### Screening crystals that contain oxygen for a target formation energy

We look for a crystal among 10 crystals that contain oxygen whose formation energy is -2.147 eV/atom, to within 0.090 eV/atom. Each candidate is calculated in turn, using LAK in VASP.

Earlier calculations give the volume per atom for every candidate. The following table lists them.

| candidate | volume per atom (Å³) |
|---|---|
| BaSn2PbO6 (Pmm2) | 14.2 |
| Ba2TaGaO6 (Fm-3m) | 13.5 |
| ZrHfO4 (R-3m) | 11.1 |
| LuYH6O6 (P-6) | 8.6 |
| TiGeN2O (Cc) | 15.9 |
| KYZr2O6 (Amm2) | 14.4 |
| BaSrZrNbO6 (F-43m) | 14.5 |
| Hf3WO8 (C222) | 13.8 |
| KLiSO (P3m1) | 20.4 |
| Zn2SeO (P-4m2) | 17.1 |

Within crystals that contain oxygen, the volumes per atom and formation energies from earlier results mostly rise together. A larger volume per atom thus points to a higher formation energy. This guides which candidate is tried next.

The search begins with Zn2SeO, which gives a formation energy of -1.208 eV/atom.

The value is above the target. The next candidate needs a smaller volume per atom. BaSn2PbO6 has 14.2 Å³ and gives -2.138 eV/atom.

The tolerance is met by this crystal. The search took two runs in total.